Using GPAW with local orbitals with PBE+U, the search determines the biaxial strain in the (100) plane at which the band gap of InCu7O4 (P2/m) equals 0.485 eV, within a tolerance of 0.010 eV. A prior relaxation with PBE provided the crystal structures on which these calculations are based. The available settings are -1.5, 0, +1.5 and +3 %, and runs at any other setting are not possible.

A first calculation at 0 % yields 0.585 eV.

The value lies above the target. Since one run alone does not reveal the direction, a second run is made at +3 %, which gives 0.384 eV.

From the last two points, a linear estimate places the target at roughly +1.5 %. The run at +1.5 %, the closest setting on offer, returns 0.483 eV.

After three runs, the setting +1.5 % gives 0.483 eV, close enough to 0.485 eV to end the search.

The following table gathers the runs from the preceding steps, kept in the order in which they were made.

```
strain (%)  band gap (eV)
0                   0.585
3                   0.384
1.5                 0.483
```